For 14 films with (001) faces, the aim was to find one with an ionisation energy of 7.260 eV, within 0.200 eV. The ionisation energy was obtained one candidate at a time, with PBE in VASP.

The band gap of each candidate is known from earlier calculations and is listed below.

| candidate | crystal structure | film | band gap (eV) |
|---|---|---|---|
| PbSeO3(001) | P2_1/m | 19.2 Å | 3.08 |
| MgF2(001) | rutile | 9.3 Å | 6.04 |
| SrI2(001) | Pnma | 17.0 Å | 2.89 |
| NaVO3(001) | C2/c | 5.6 Å | 3.14 |
| Ba2MnO3(001) | C2/c | 12.7 Å | 0.56 |
| ZnSnO3(001) | C2/m | 7.6 Å | 1.68 |
| MgGeO3(001) | C2/c | 10.3 Å | 2.14 |
| BaI2(001) | Pnma | 16.3 Å | 3.65 |
| SnSe(001) | rock salt | 9.0 Å | 0.35 |
| CsGaS2(001) | C2/c | 16.6 Å | 2.66 |
| RuTe2(001) | Pa-3 | 12.9 Å | 0.33 |
| SnS2(001) | Fd-3m | 7.9 Å | 0.98 |
| SrLaI4(001) | C2/c | 6.2 Å | 0.37 |
| HfGeO4(001) | I4_1/a | 7.9 Å | 3.48 |

For films with (001) faces, a larger band gap has been found in earlier results to go mostly with a higher ionisation energy. The choice was guided by this.

The search was started with HfGeO4(001), which gave 7.507 eV.

The result exceeded the target, and NaVO3(001), whose band gap was 3.14 eV, was chosen for its smaller band gap. It gave 7.296 eV.

With this value the target of 7.260 eV is reached within the tolerance, and this crystal was taken as the answer after two runs.